### Matching a wanted density across crystals of three elements

Which of 11 crystals of three elements has a density of 5.560 g/cm³, within 0.300 g/cm³? We calculate the density for one candidate at a time, with r2SCAN in VASP.

The mean atomic mass of every candidate is already known. The table lists it.

| candidate | mean atomic mass (u) |
|---|---|
| TiVN2 (C2/m) | 31.71 |
| Al2InSb3 (Imm2) | 89.01 |
| In2PN (Cm) | 68.66 |
| CaLiSb (P4/nmm) | 56.26 |
| InAgRe2 (P4/mmm) | 148.78 |
| Sc2Au2Sn (P4/mbm) | 120.51 |
| Nb3WMo3 (R3m) | 107.20 |
| Zr3HfC4 (C2/m) | 62.53 |
| NaSbS2 (P4/mmm) | 52.22 |
| Mg6AuSb (Amm2) | 58.07 |
| Hf3NbN4 (Pm-3m) | 85.55 |

The choice follows a trend from earlier results for crystals of three elements: a higher mean atomic mass mostly comes with a higher density.

Zr3HfC4 goes first. It gives 8.036 g/cm³.

We need a lower value, so we move to a lower mean atomic mass. TiVN2 has 31.71 u and gives 5.753 g/cm³.

This is within the tolerance of the target, and the search stops after two runs.